Among 9 crystals of the CdI2 type, we look for one with a lattice parameter a of 3.28 Å ± 0.02 Å. Candidates are calculated one by one with LDA in SIESTA. The candidates and their known mean atomic masses:

```
candidate  mean atomic mass (u)
PtSe2                     117.7
TaS2                       81.7
Ta2Ag                     156.6
HfSe2                     112.1
TiS2                       37.3
RhTe2                     119.4
Nb2N                       66.6
TaSe2                     113.0
Mg2Pb                      85.3
```

Among crystals of the CdI2 type, a higher mean atomic mass has mostly gone with a larger lattice parameter a in earlier results, and the search uses this.

The first candidate is RhTe2, with a lattice parameter a of 3.89 Å.

Since the value exceeds the target, we pick TaS2, with a lower mean atomic mass of 81.7 u. Its result is 3.29 Å.

This is the crystal the search was looking for. It took two runs.